Locating a wanted density among crystals that contain tantalum

Among 10 crystals that contain tantalum, one with a density of 7.7 g/cm³ within 0.3 g/cm³ is the goal. We compute the density candidate by candidate with r2SCAN in the unnamed code. We already know the mean atomic mass of every candidate and list it below.

```
candidate   structure  mean atomic mass (u)
TaV2B6           R-3m                 38.63
ZrTa5C6         P-3m1                 89.00
Ba2YTaO6         C2/m                 64.05
TaAl2          P6_222                 78.30
TaB         rock salt                 95.88
ZrTaNb2N4        P3m1                 64.25
TaNb2BiO10       Amm2                 52.55
ZrTaMoSi6          P2                 59.63
HfTaNbRu3        P4mm                125.93
TaSiAs         P4/nmm                 94.65
```

Earlier results indicate that, within crystals that contain tantalum, the density is mostly higher where the mean atomic mass is higher. This trend guides the selection.

A calculation for ZrTa5C6, the first candidate, yields 13.0 g/cm³. To bring the result down, the next candidate is TaV2B6, whose mean atomic mass of 38.63 u is lower. It gives 7.7 g/cm³. The search therefore ends with this crystal, after two runs.